This search targets a density of 3.796 g/cm³, within 0.200 g/cm³, for SiGe (zinc blende). The variable is the share of Si replaced by Pb, and PBE calculations in CP2K supply each value. Runs are available at 0, 25, 50, 75 and 100 % and at no other settings.

We begin at 50 % and obtain 5.831 g/cm³. The first value is too high, but the way down is not yet clear. A run at 25 % gives 4.952 g/cm³. We continue in the same direction to 0 %, since the last step did not go far enough. It gives 3.782 g/cm³. The value now falls within the tolerance, which ends the search after three runs.